## Screening of crystals of space group Cmcm for a chosen formation energy

This section looks among 11 crystals of space group Cmcm for one whose formation energy lies within 0.1000 eV/atom of −0.7049 eV/atom. Each candidate was calculated in turn with PBEsol in SIESTA 5.4.2. The mean nearest-neighbour distance of each candidate is known from earlier calculations and is listed in the following table.

<table>
<tr><th>candidate</th><th>mean nearest-neighbour distance (Å)</th></tr>
<tr><td>NaMgF3</td><td>2.0626</td></tr>
<tr><td>RbAuO2</td><td>2.2152</td></tr>
<tr><td>Na2SnO3</td><td>2.0896</td></tr>
<tr><td>MgMoO3</td><td>2.0418</td></tr>
<tr><td>Ta3Ru</td><td>2.7625</td></tr>
<tr><td>HfNi</td><td>2.6094</td></tr>
<tr><td>CdSn2O5</td><td>2.0813</td></tr>
<tr><td>MgAg</td><td>2.8051</td></tr>
<tr><td>FeBi</td><td>2.7266</td></tr>
<tr><td>MgZr2O5</td><td>2.0287</td></tr>
<tr><td>AgAu2Sn</td><td>2.8724</td></tr>
</table>

Among crystals of space group Cmcm, a larger mean nearest-neighbour distance has mostly gone with a higher formation energy in earlier results. This guided the choice of candidates.

1. A first calculation for MgAg gave −0.1820 eV/atom.
2. This is too high, so I turned to a crystal with a smaller mean nearest-neighbour distance: HfNi, whose mean nearest-neighbour distance is 2.6094 Å. It gave −0.5123 eV/atom.
3. As the result was above the target, the next candidate needed a smaller mean nearest-neighbour distance. RbAuO2, with 2.2152 Å, gave −0.8342 eV/atom.

The search produced no crystal with the desired property. The closest value, −0.8342 eV/atom, was obtained for RbAuO2. According to the computed results and the selection rule, a suitable crystal should have a mean nearest-neighbour distance between 2.2152 Å and 2.6094 Å, but none of the candidates still untried has a mean nearest-neighbour distance in that range.